To find a crystal among 8 crystals that contain tellurium with a minimum direct gap of 2.73 eV, within 0.05 eV, the candidates were calculated one by one with HSE06, using VASP 6.6.1. Relaxation of the crystal structures had been carried out beforehand with PBEsol. Each candidate's mean atomic mass was available in advance and is shown in the table below.

| candidate | structure | mean atomic mass (u) |
|---|---|---|
| CdPb2Te2S | P-3m1 | 135.68 |
| NaAuTe | P6_3/mmc | 115.85 |
| Mg3Te2Se | P3m1 | 67.85 |
| Ga2Te5 | I4/m | 111.06 |
| GaCd2AgTe4 | I-42m | 114.10 |
| Cd4HgTe5 | R3m | 128.82 |
| MgCdTe2 | P-4m2 | 97.98 |
| MgCdTe2 | P3m1 | 97.98 |

Earlier results for crystals that contain tellurium showed that those with a higher mean atomic mass mostly had a smaller minimum direct gap, and this guided the choice of candidates. First, Cd4HgTe5 was calculated, with a result of 1.02 eV. Since the result was too low, the next candidate was chosen with a lower mean atomic mass. This was MgCdTe2 (P-4m2) (97.98 u), which gave 2.34 eV. To bring the value up, the search moved to a lower mean atomic mass: Mg3Te2Se, with 67.85 u, gave 2.73 eV. It was thus the crystal the search had aimed at, and no further candidates were examined.